At which share of Be replaced by Mn does the mean nearest-neighbour distance of BeSe (zinc blende) come to 2.29 Å, within 0.02 Å? We settle this by calculations with HSE06 in VASP. Calculations are available only at the following settings: 0, 25, 50, 75 and 100 %.

Starting at 100 %, the result is 2.58 Å. Starting at the limit of the range, the first run gave too high a value. The remaining settings all lie on one side of it. Of these, 75 % comes next. Its run gives 2.39 Å. We are closer but not there yet, so the next run goes further, to 50 %. It yields 2.34 Å. A straight line through the last two runs reaches the target at about 25 %. The nearest available setting is 25 %, which gives 2.30 Å. This is within the tolerance, so the search ends here after four runs.

To summarise the procedure, the runs are set out below in the order in which they were carried out.

```
share replaced (%)  mean nearest-neighbour distance (Å)
100                                                2.58
75                                                 2.39
50                                                 2.34
25                                                 2.30
```